# Tuning the share of Sn replaced by Ti to reach a chosen volume per atom for SnO2 (rutile)

Using HSE12s in the unnamed plane-wave code, we searched for the share of Sn replaced by Ti at which the volume per atom of SnO2 (rutile) equalled 10.33 Å³ within 0.08 Å³. Only 0, 25, 50, 75 and 100 % were open to calculation, so the answer had to be chosen from among these values.

Starting at 100 %, we found 10.15 Å³. With the first run at the end of the available range and its result too low, every remaining candidate lay on one side. We took 75 % next and obtained 10.57 Å³. The runs for 75 % and 100 %, neighbours among the available settings, lay on either side of 10.33 Å³. Both were outside the tolerance, so no setting was found. The nearer result was 10.15 Å³ for 100 %. Along a straight line between the two results, the target would have been reached at about 89 %.